Which pressure brings the lattice parameter a of TiC (rock salt) to 4.2597 Å, within 0.0020 Å? Calculations with GFN1-xTB, done in tblite, settle this. The available settings are 0, 2, 4 and 8 GPa. No other setting can be run.

Start at 8 GPa. The run gives 4.2402 Å.

Result so far: too low. From physics, pressure usually shortens the lattice parameters. The search therefore continues with 4 GPa, which gives 4.2593 Å.

This lies within the tolerance. The search is complete after two runs.